Tuning the lattice parameter c of GeSn (I-4m2) by share of Ge replaced by Si

Here the share of Ge replaced by Si is varied until the calculated lattice parameter c of GeSn (I-4m2) lies within 0.0200 Å of 18.4261 Å. All runs use PBEsol in VASP. Calculations are limited to a fixed set of settings, namely 0, 33.3, 66.7 and 100 %.

A first calculation at 66.7 % yields 18.1914 Å. Because the result is too low and one run cannot tell which way to go, 0 % is tried as a second setting, giving 18.4275 Å. With this, the target of 18.4261 Å is met within the tolerance, and no further runs are needed. The runs, when interpolated, put the setting for exactly 18.4261 Å at roughly 0.4 %.